Tuning the Debye temperature of ZnSe (zinc blende) through the share of Zn replaced by Be

The share of Zn replaced by Be is varied until the Debye temperature of ZnSe (zinc blende) lies within 9 K of 276 K. The Debye temperature is obtained with PBEsol in VASP. Only the settings 0, 25, 50, 75 and 100 % are available for calculation.

Run 1 is at 100 % and gives 453 K. At the starting setting, which lies at one end of the range, the value came out too high. All remaining candidates lie on one side of this setting. Of these, 75 % was run next. Its result is 390 K.

Drawing a straight line through the last two runs gives about 30 %. At 25 %, the nearest available setting, the result is 306 K. A straight line through the last two runs reaches the target at about 7 %. The nearest available setting is 0 %, which gives 275 K. This is within the tolerance. The search is complete.

All runs described above are collected in the following table in chronological order.

| share replaced (%) | elastic Debye temperature (K) |
|---|---|
| 100 | 453 |
| 75 | 390 |
| 25 | 306 |
| 0 | 275 |